### Finding the pressure that gives VGa3 (Pm-3n) the maximum atomic spin moment I want

The aim is to locate the pressure for which the maximum atomic spin moment of VGa3 (Pm-3n) comes to 2.11 μB within 0.02 μB, using rSCAN in VASP 6.6.1. These calculations start from structures that had already been relaxed with PBEsol. The choice is restricted to 0, 10, 15 and 20 GPa, since those are the only settings at which runs can be made.

Starting at 0 GPa, the calculation yields 2.47 μB. The first run used the setting at the very end of the range, and its result was too high, so the search continued with the settings on the only side left, beginning with 15 GPa. It gave 2.20 μB. Following a linear estimate based on the last two runs, the target lies near 20.0 GPa. The nearest available choice, 20 GPa, gives 2.11 μB. The result is within the tolerance, which ends the search after three runs.